### Crystals of space group Pmm2: a search by formation energy

In this exercise I search 11 crystals of space group Pmm2 for a formation energy of -1.6131 eV/atom, within 0.0500 eV/atom, calculating one candidate at a time with PBE+D3(BJ) in GPAW. From earlier calculations I already know the volume per atom of every candidate:

| candidate | volume per atom (Å³) |
|---|---|
| W3MoSe8 | 19.77 |
| MgSn3O4 | 17.17 |
| TiHgCl2O2 | 18.49 |
| HfW2SnS8 | 19.76 |
| ZrMoPCl | 16.79 |
| LuGaAsP | 25.82 |
| AlBSbAs | 20.49 |
| TiNbReWS8 | 17.59 |
| CaTiCl2O2 | 18.35 |
| Mo3SnSe4S4 | 19.89 |
| Al4SbAsP2 | 22.86 |

To pick candidates, I rely on what earlier results show for crystals of space group Pmm2: those with a larger volume per atom mostly have a higher formation energy.

My first calculation is for LuGaAsP, which gives -0.4974 eV/atom.

I need a lower value, so I go to a crystal with a smaller volume per atom. For Al4SbAsP2, with 22.86 Å³, I get -0.3751 eV/atom.

Against the rule of thumb, Al4SbAsP2 takes me further from the target. The volume per atom alone does not decide the result, and I go on. I need a lower value, so I go to a crystal with a smaller volume per atom. For TiHgCl2O2, with 18.49 Å³, I get -1.6345 eV/atom.

It matches the target of -1.6131 eV/atom within the tolerance, so this is the crystal I was looking for.